We ask which of 10 crystals of space group Fm-3m that contain lithium has a bulk modulus of 7.0 GPa, within 1.0 GPa, and calculate the bulk modulus one candidate at a time with PET-OMAD-S in UPET 0.3.1. The following table collects the mean nearest-neighbour distance of the candidates, taken from earlier calculations.

| candidate | mean nearest-neighbour distance (Å) |
|---|---|
| Li3Bi | 2.880 |
| Ba3Li | 3.954 |
| Li3Au | 2.691 |
| SrLi3 | 3.358 |
| Li3Mg | 2.957 |
| Li3Zn | 2.741 |
| Li3Pb | 2.864 |
| Li3Ge | 2.673 |
| LiAg7 | 2.848 |
| Li6MgCl8 | 2.513 |

Earlier results for crystals of space group Fm-3m that contain lithium show that those with a larger mean nearest-neighbour distance mostly have a lower bulk modulus. This guides the choice of candidates.

1. For Li3Pb, the first candidate, we obtain a bulk modulus of 25.7 GPa.
2. Too high. The next candidate, Li3Mg, has a larger mean nearest-neighbour distance (2.957 Å) and yields 18.6 GPa.
3. Since the value lies above the target, we choose a larger mean nearest-neighbour distance and calculate SrLi3 (3.358 Å), which gives 12.5 GPa.
4. The result exceeds the target. We therefore pick Ba3Li, whose mean nearest-neighbour distance is larger at 3.954 Å, and obtain 7.2 GPa.

That matches the target of 7.0 GPa, and the search stops after four runs.